Setting the work function of Ti (P6/mmm) by varying the thickness of a film with (10-10) faces

The question is which thickness of a film with (10-10) faces gives Ti (P6/mmm) a work function of 3.576 eV, with a tolerance of 0.005 eV. PBE calculations in VASP 6.6.1 settle it. Only the settings 6.6, 10.6, 14.5 and 18.5 Å are available for calculation, and no values in between can be run.

First, 14.5 Å: the run gives 3.484 eV. That is too low, and one run does not show which way to go, so a second run follows at 10.6 Å. It gives 3.501 eV. The last step went the right way but not far enough, so 6.6 Å comes next. It gives 3.578 eV. That meets the target: at 6.6 Å, the result is 3.578 eV, after three runs.